This search looks for the share of Cs replaced by K that gives CsCl (CsCl type) a mean nearest-neighbour distance of 3.3330 Å, allowing 0.0100 Å. All runs are done in VASP 6.6.1 with LDA. The settings at which a run can be performed are 0, 25, 50, 75 and 100 %, and no intermediate values are available.

Starting point: 25 %, with a result of 3.3931 Å. Since the value is too high and its dependence on the setting is not yet known, a second run is made at 75 %. It gives 3.2546 Å.

Fitting a straight line to the last two results puts the target near 47 %. The run is made at 50 %, the nearest available setting, and gives 3.3321 Å. The result matches 3.3330 Å within the tolerance. The search ends here.